Here we have 14 films that contain barium, and we want the one whose ionisation energy is 3.63 eV, within 0.20 eV. We'll compute ionisation energy candidate by candidate with r2SCAN in GPAW 26.7.0. Earlier calculations give us the band gap for each candidate, listed here:

| candidate | crystal structure | film | band gap (eV) |
|---|---|---|---|
| BaSe2(010) | C2/c | 9.6 Å | 1.2 |
| Ba2TaBiO6(010) | C2/m | 9.1 Å | 1.1 |
| Ba2Si(111) | antifluorite | 9.3 Å | 0.4 |
| BaCd2P2(10-11) | P-3m1 | 3.4 Å | 1.6 |
| BaCSNCl(010) | P2_1/m | 7.0 Å | 4.3 |
| CsBaI3(100) | Pnma | 9.1 Å | 4.1 |
| BaCdSbF(100) | P4/nmm | 4.6 Å | 1.0 |
| Ba2TlPCl2(11-20) | P-6m2 | 6.6 Å | 0.3 |
| BaO2(001) | I4/mmm | 3.4 Å | 3.1 |
| BaMgSi(100) | P4/nmm | 4.6 Å | 0.5 |
| BaO(001) | rock salt | 8.4 Å | 2.4 |
| BaSe(001) | rock salt | 16.7 Å | 2.3 |
| BaSrF4(100) | P4/nmm | 6.3 Å | 6.0 |
| Ba2Li2CS(11-20) | P-6m2 | 8.3 Å | 0.3 |

Earlier results for films that contain barium show that those with a larger band gap mostly have a higher ionisation energy. We can use that to guide the choice. Our first calculation is for CsBaI3(100), and it gives 6.21 eV. Too high. Next is BaCdSbF(100), whose band gap is smaller at 1.0 eV, and it gives 3.66 eV. That matches the target of 3.63 eV within the tolerance, so this crystal is the one we wanted.